We search for the strain along [1-100] under uniaxial stress at which the density of HfSeS (R3m) equals 6.90 g/cm³ within 0.01 g/cm³, using r2SCAN+D3(BJ) in VASP. Runs can only be done at -2.4, -1.2, 0, +1.2 and +2.4 %. Nothing in between is available.

We start at +2.4 % and obtain 6.73 g/cm³. So far the result is too low. It is known that stretching a crystal usually lowers its density. This points to +1.2 % as the next setting, and it gives 6.77 g/cm³. From a linear estimate through the last two points, the target lies near -2.7 %. The closest available setting, -2.4 %, yields 6.90 g/cm³. That is close enough to the target of 6.90 g/cm³, so the search stops here after three runs.